Screening point defects in crystals that contain tungsten for a target substitution energy

The question is which of 11 point defects in crystals that contain tungsten has a substitution energy of 1.03 eV, within 0.10 eV. The substitution energy is calculated with rev-vdW-DF2 in Quantum ESPRESSO, one candidate at a time. For each candidate, the distance to the site's neighbours is known from earlier work. The table lists them.

| candidate | crystal structure | defect | mean distance to neighbours (Å) |
|---|---|---|---|
| W2Se3S | P3m1 | I-doped, cell of 24 atoms | 2.7800 |
| TaWS4 | P-6m2 | As-doped, cell of 24 atoms | 2.6263 |
| CrWSe2S2 | P3m1 | As-doped, cell of 24 atoms | 2.4479 |
| TaWTe2Se2 | P3m1 | Bi-doped, cell of 24 atoms | 2.8480 |
| WMoS4 | P-6m2 | Nb-doped, +1.6% biaxial strain in the (0001) plane, cell of 24 atoms | 2.4527 |
| WMoSe4 | P-6m2 | In-doped, cell of 24 atoms | 2.6741 |
| WMoTe2Se2 | P-6m2 | Nb-doped, cell of 24 atoms | 2.6031 |
| WMo2Se2S4 | P3m1 | Br-doped, cell of 36 atoms | 2.6344 |
| WMoTe4 | P-6m2 | I-doped, cell of 24 atoms | 2.7774 |
| WMoTeS3 | P3m1 | Cl-doped, cell of 24 atoms | 2.5376 |
| W4Te7Se | P3m1 | Sb-doped, cell of 36 atoms | 2.8964 |

Among point defects in crystals that contain tungsten, a larger distance to the site's neighbours has mostly gone together with a higher substitution energy in earlier results, and we can use that to pick candidates. The first candidate is Bi-doped TaWTe2Se2, and its substitution energy comes out at 2.07 eV. The result is above the target, so I moved to a crystal with a smaller distance to the site's neighbours, namely I-doped W2Se3S (2.7800 Å). That gives 1.75 eV. The linear estimate through the last two runs is a distance to the site's neighbours near 2.6270 Å. The best match left is As-doped TaWS4, with 2.6263 Å, giving 2.39 eV. So As-doped TaWS4 didn't follow the trend. Its result is further off, and the distance to the site's neighbours is evidently not all that counts. To bring the value down, the next candidate needs a smaller distance to the site's neighbours. That is Nb-doped WMoS4, with 2.4527 Å, which gives -0.84 eV. A linear estimate from the last two results suggests a distance to the site's neighbours of about 2.5532 Å. Among those left, Cl-doped WMoTeS3 is closest with 2.5376 Å. Its result is 1.01 eV. So this crystal is the one, found after five runs.